Density search among crystals that contain oxygen

Candidates: 10 crystals that contain oxygen. Target density 8.7 g/cm³ ± 0.2 g/cm³. One calculation per candidate, r2SCAN, VASP 6.6.1. Table of candidates with mean atomic mass, known in advance:

```
candidate                  mean atomic mass (u)
ZrHf2SnO8 (I-42m)                         57.91
LuAlO3 (Cm)                               49.99
RbAsO2 (Pbcm)                             48.10
YCuO3 (cubic perovskite)                  40.09
HfSiO4 (P2)                               45.10
SiGeSn2O8 (C2)                            38.84
GdGaO3 (cubic perovskite)                 54.99
LuTaO4 (R-3m)                             69.99
CaVAsO6 (Cm)                              29.10
CaSi2O5 (C2/c)                            22.03
```

Earlier results for crystals that contain oxygen show that a higher mean atomic mass mostly goes with a higher density. This guides the choice of candidates here.

Start with CaVAsO6: 3.4 g/cm³. This is too low, so the next candidate has a higher mean atomic mass: ZrHf2SnO8, with 57.91 u. It gives 8.6 g/cm³. This crystal fits. No further candidates checked.